Search among crystals of space group R3c for a target band gap

The search concerns 9 crystals of space group R3c, of which one with a band gap of 1.2 eV (within 0.1 eV) is wanted. Each band gap is calculated separately with r2SCAN+D3(BJ)-ATM in the unnamed code.

The mean nearest-neighbour distance of each candidate is known from earlier calculations and is listed below.

```
candidate  mean nearest-neighbour distance (Å)
ZnGeO3                                  1.8893
ZnSiO3                                  1.8142
LiTaO3                                  1.9326
LiNbS3                                  2.3451
ScGaO3                                  1.9538
AlInO3                                  1.9257
ZnSnO3                                  1.9998
LiTaS3                                  2.3624
ScInO3                                  2.0730
```

The choice is guided by earlier results for crystals of space group R3c, in which those with a larger mean nearest-neighbour distance mostly have a smaller band gap. For ZnSnO3, taken first, the band gap is found to be 2.0 eV. The value lies above the target. The next candidate, ScInO3, has a larger mean nearest-neighbour distance (2.0730 Å) and yields 3.5 eV. The result for ScInO3 moved away from the target, against the rule of thumb, so the mean nearest-neighbour distance is not all that counts. The search is continued. Since the target has been exceeded, LiTaS3 is chosen for its larger mean nearest-neighbour distance of 2.3624 Å, and it gives 1.1 eV. With this result, the search is concluded. This crystal meets the target.